**Matching a target ionisation energy within a set of films with (0001) faces**

Which of 8 films with (0001) faces has an ionisation energy of 6.53 eV, within 0.20 eV? To answer this, we run SCAN calculations in VASP, one candidate at a time. The crystal structures come from an earlier relaxation with PBEsol.

The table below lists the band gap for each candidate, taken from earlier calculations.

| candidate | crystal structure | film | band gap (eV) |
|---|---|---|---|
| Al2O3(0001) | – | 9 Å, Al at the surface | 5.6 |
| AlCoO3(0001) | R-3 | 8.6 Å | 2.5 |
| ScAl3O6(0001) | – | 9 Å, Sc at the surface | 2.2 |
| Ge3N4(0001) | P6_3/m | 6.2 Å | 1.5 |
| CaMg2Bi2(0001) | P-3m1 | 22.8 Å | 0.8 |
| SiO2(0001) | P3_121 | 16.4 Å | 4.3 |
| Al3GaO6(0001) | – | 9 Å, Ga at the surface | 4.5 |
| Li3Bi(0001) | P6_3/mmc | 12.7 Å | 0.9 |

Among films with (0001) faces, a larger band gap mostly goes with a higher ionisation energy, according to earlier results. This guides which candidate I pick next.

The search opens with Li3Bi(0001), which gives 3.06 eV.

With the result below the target, we turn to a larger band gap. The candidate SiO2(0001) has a band gap of 4.3 eV and gives 8.74 eV.

Drawing a straight line through the last two points, we find the target at a band gap of roughly 3.0 eV. We choose AlCoO3(0001), whose band gap of 2.5 eV lies closest, and obtain 8.02 eV.

To bring the result down, we look for a crystal with a smaller band gap. Ge3N4(0001), at 1.5 eV, gives 6.49 eV.

That is close enough to 6.53 eV, and the search ends with this crystal.